Calculations with PET-OMat-S in UPET were used to determine the pressure for which LaLuAl2O6 (I-42m) reaches a lattice parameter c of 7.52 Å, within 0.01 Å. The available runs are restricted to 0, 3, 6 and 12 GPa, and intermediate settings were not computed.

A first calculation at 12 GPa yields 7.47 Å.

It is known that pressure usually shortens the lattice parameters. As the value so far is too low, the search turned to 6 GPa, where the result was 7.51 Å.

That is close enough to the target, 7.52 Å, and the search stops here after two runs.